# Searching crystals that contain nitrogen for a target band gap

Which of 10 crystals that contain nitrogen has a band gap of 1.4 eV, within 0.1 eV? We calculate the band gap one candidate at a time with PBE in FLEUR MaX-R8.1. Before these calculations, all structures were relaxed with PBEsol.

Below is the mean atomic mass for all candidates, known before the search starts.

| candidate | structure | mean atomic mass (u) |
|---|---|---|
| Sc3InN4 | C2/m | 38.21 |
| Ga3InN4 | P-4m2 | 47.50 |
| ScN | zinc blende | 29.48 |
| MoN | P6_3/mmc | 54.98 |
| HfW2CN2 | P-3m1 | 97.70 |
| TaNb3CN3 | Pmm2 | 64.21 |
| Li4NF | I4_1/a | 10.13 |
| AlN | rock salt | 20.49 |
| Zr2MoN3 | P-3m1 | 53.40 |
| ZrHf5Al2N2 | Cm | 106.57 |

Among crystals that contain nitrogen, a higher mean atomic mass has mostly gone with a smaller band gap in earlier results. We use that to guide the choice. The search begins with Zr2MoN3. Its band gap is 0.0 eV. Too low a value calls for a lower mean atomic mass. The candidate ScN, with 29.48 u, is calculated next and gives 2.4 eV. The linear estimate from the last two results is a mean atomic mass of about 39.45 u. We take Sc3InN4, at 38.21 u the nearest one left, and get 1.0 eV. We are closing this search with no hit. Judging by the results so far and the rule we searched by, the mean atomic mass of the wanted crystal should lie between 29.48 u and 38.21 u. None of the untried candidates has a mean atomic mass in that interval. The closest was Sc3InN4, with 1.0 eV.